A target net spin moment per atom among films with (001) faces that contain ruthenium

There are 9 candidates, all films with (001) faces that contain ruthenium. The goal is a net spin moment per atom of 1.2 μB, with a tolerance of 0.1 μB. Calculations use PBEsol in Quantum ESPRESSO 7.5, one crystal at a time. Earlier calculations give the density of states near the Fermi level of each candidate:

| candidate | crystal structure | film | DOS within 0.2 eV of the Fermi level (states/eV per atom) |
|---|---|---|---|
| CoCuRu(001) | – | 11 Å, Ru at the surface | 1.04 |
| Nb2Ru3O10(001) | – | 8 Å, Nb at the surface | 0.38 |
| Ti2Ru3O10(001) | – | 8 Å, Ti at the surface | 0.50 |
| CoNi2CuRu(001) | – | 12 Å, Ru at the surface | 1.25 |
| AlCo2Ru2(001) | – | 7 Å, Co at the surface | 1.56 |
| FeNi2Ru(001) | – | 9 Å, Ru at the surface | 1.23 |
| Ir2Ru3O10(001) | – | 8 Å, Ir at the surface | 0.82 |
| Fe3RuSi4(001) | – | 9 Å, Ru at the surface | 0.93 |
| CoRuSi2(001) | P2_1 | 4.6 Å | 0.74 |

Earlier results for films with (001) faces that contain ruthenium show a trend. Those with a higher density of states near the Fermi level mostly have a larger net spin moment per atom. This guides the choice.

Candidate one is Ti2Ru3O10(001). Result: 0.2 μB. This undershoots. The search turns to CoNi2CuRu(001), whose density of states near the Fermi level is higher at 1.25 states/eV per atom. The result is 0.6 μB. That is too low. The next candidate has a higher density of states near the Fermi level: AlCo2Ru2(001), at 1.56 states/eV per atom. It gives 1.1 μB. The result matches 1.2 μB. This crystal is the answer.